For InCuO2 (P6_3/mmc), which strain along [0001] under uniaxial stress brings the mean nearest-neighbour distance to 1.9299 Å? We accept a result within 0.0010 Å. Calculations are done with AM05, using Quantum ESPRESSO. Only 0, +1, +2 and +3 % can be used as settings.

The search begins at 0 %, where the value is 1.9125 Å. We try +1 % next, because the value is too low and stretching a crystal usually moves its atoms apart. The run gives 1.9213 Å. The last two runs define a straight line. It meets the target at roughly +2.0 %. At +2 %, the nearest setting, we get 1.9297 Å. The tolerance is met, and no further run is needed.

The table sums up the runs. The rows follow the order of calculation.

```
strain (%),mean nearest-neighbour distance (Å)
0,1.9125
1,1.9213
2,1.9297
```